The question is which of these 9 crystals of space group F222 has a density of 7.55 g/cm³, within 0.20 g/cm³. The density is calculated with PBE in the unnamed code, one candidate at a time.

The table below gives the known mean atomic mass of each candidate.

| candidate | mean atomic mass (u) |
|---|---|
| MoH6 | 14.6 |
| Ca2H5 | 12.2 |
| Zr5Cl | 81.9 |
| ZrTiSi4 | 41.9 |
| Zn5BiO | 78.8 |
| Nb2SiO2 | 49.2 |
| TiMoGe4 | 72.4 |
| TiTaSi4 | 56.9 |
| Au2TeS3 | 103.0 |

Earlier results for crystals of space group F222 show that those with a higher mean atomic mass mostly have a higher density. That guides the choice of the next candidate.

1. I started with Zn5BiO and got a density of 7.03 g/cm³.
2. Too low. The next candidate is Zr5Cl, whose mean atomic mass is higher at 81.9 u, and it gives 5.26 g/cm³.
3. Against the rule of thumb, Zr5Cl took the value further from the target. Clearly the mean atomic mass does not decide everything, and the search continues. Since the value falls short, a candidate with a higher mean atomic mass comes next. That is Au2TeS3 (103.0 u), which gives 7.50 g/cm³.

This is close enough to 7.55 g/cm³, and the search ends here after three runs.